# Searching crystals of three elements for a target minimum direct gap

Which of these 14 crystals of three elements has a minimum direct gap of 3.41 eV, within 0.20 eV? The minimum direct gap is calculated for one candidate at a time with PBE0@PBE in GPAW 26.7.0. Relaxation of the structures was done separately, with PBE. For guidance, here is the known mean atomic mass of each candidate.

| candidate | structure | mean atomic mass (u) |
|---|---|---|
| MgZnO2 | R3m | 30.4 |
| ZrSiO4 | I-4m2 | 30.6 |
| Hf2GeO6 | P-3m1 | 58.4 |
| Na2SO4 | Fddd | 20.3 |
| InP3O9 | Cc | 27.1 |
| TaSbO5 | Pm | 54.7 |
| Na4TeO5 | P-1 | 30.0 |
| MgZnF4 | P-42_1m | 27.6 |
| ZnCdTe2 | R3m | 108.2 |
| Ca3BN3 | P4/mmm | 24.7 |
| LiAg3Br4 | C2/m | 81.3 |
| MgAl2S4 | spinel | 29.5 |
| Zn4SeS3 | P3m1 | 54.6 |
| ZnAl2S4 | spinel | 35.4 |

We can use a trend seen before in crystals of three elements: a higher mean atomic mass mostly comes with a smaller minimum direct gap. It points to the next candidate.

The first candidate is TaSbO5. Its minimum direct gap comes out at 4.10 eV. That is above the target. A crystal with a higher mean atomic mass should help, so Hf2GeO6 (58.4 u) is next, giving 4.46 eV. The result for Hf2GeO6 moved away from the target, against the rule of thumb. So the mean atomic mass is not all that counts. Since the result is too high, we turn to LiAg3Br4, which has a higher mean atomic mass (81.3 u). It gives 3.30 eV. That fits the target of 3.41 eV. The crystal is found after three runs.